Using the chgnet package with CHGNet 0.3.0, we looked for the biaxial strain in the (001) plane at which SrCaC2O6 (Pmc2_1) attains a volume per atom of 12.96 Å³, accepting results within 0.01 Å³. Runs are available at 0, +0.75, +1.5 and +2.25 % and at no other settings.

A first run at 0 % returns 12.85 Å³.
The value so far is too low. Since stretching a crystal usually gives it more volume, the next run moved to +0.75 %, which gave 12.92 Å³.
From a straight line through the last pair of results, the target should be reached near +1.18 %. The nearest setting available to us is +1.5 %, and it yields 12.99 Å³.
The search ends without a match. Settings +0.75 % and +1.5 % are neighbours, and their results bracket the target of 12.96 Å³ without either falling within the tolerance. The closest is +1.5 %, with 12.99 Å³. Interpolating linearly between them puts the target at roughly +1.18 %.